### Finding a crystal with a given minimum direct gap among crystals that contain molybdenum

Among 8 crystals that contain molybdenum, I look for one whose minimum direct gap is 6.39 eV within 0.20 eV. Each candidate gets its own HSE06 calculation in VASP. The candidates and their known mean atomic mass are as follows.

\begin{tabular}{lr}
\hline
candidate & mean atomic mass (u) \\
\hline
Ag2MoO4 (spinel) & 53.7 \\
ZnMoO4 (P2/c) & 37.6 \\
BaMoO4 (I4\_1/a) & 49.5 \\
W3MoO12 (I4mm) & 52.5 \\
Nb2MoO8 (Cmm2) & 37.3 \\
K2MoO4 (spinel) & 34.0 \\
Li2MoO4 (spinel) & 24.8 \\
Au2MoO4 (spinel) & 79.1 \\
\hline
\end{tabular}

Earlier results for crystals that contain molybdenum show that those with a higher mean atomic mass mostly have a smaller value of minimum direct gap. I use this to choose the next candidate.

The first candidate is W3MoO12, with a minimum direct gap of 1.47 eV. The result is below the target. Next is K2MoO4, with a lower mean atomic mass of 34.0 u, which gives 6.32 eV. With this crystal the search is complete after two runs.